# Finding the share of As replaced by P that gives LaPd2As2 (I4/mmm) a chosen mean nearest-neighbour distance

We want the share of As replaced by P at which LaPd2As2 (I4/mmm) has a mean nearest-neighbour distance of 2.583 Å, with a tolerance of 0.007 Å. Each run is an r2SCAN calculation in the unnamed plane-wave code. Only the following settings can be used in a run: 0, 25, 50, 75 and 100 %.

The first setting tried is 75 %, which gives 2.553 Å. This is too low. One run does not show which direction to go, so a second run is made at 50 %. It gives 2.579 Å. This lies within the tolerance around the target, and the search is complete after two runs.